**Selection of crystals of the CdI2 type by Fermi velocity**

Which of 11 crystals of the CdI2 type has a Fermi velocity of 7.34 ×10⁵ m/s, within 0.40 ×10⁵ m/s? The Fermi velocity is calculated for one candidate at a time with PBEsol in Quantum ESPRESSO. Earlier calculations provide the mean nearest-neighbour distance for every candidate, as shown below.

| candidate | mean nearest-neighbour distance (Å) |
|---|---|
| Ti2O | 2.111 |
| Al2Tl | 2.927 |
| IrRu2 | 2.641 |
| V2N | 1.976 |
| Al2Ga | 2.848 |
| NiIr2 | 2.565 |
| Al2In | 2.901 |
| Al2Cd | 2.865 |
| TaMo2 | 2.733 |
| Sc2C | 2.257 |
| PtRu2 | 2.607 |

Among crystals of the CdI2 type, a larger mean nearest-neighbour distance has mostly gone with a higher Fermi velocity in earlier results. The choice of candidates follows this rule.

For PtRu2, the first candidate, the Fermi velocity comes out as 5.23 ×10⁵ m/s.

To raise the result, TaMo2, with a larger mean nearest-neighbour distance of 2.733 Å, is calculated next: 7.34 ×10⁵ m/s.

It is thus the crystal sought, found after two runs.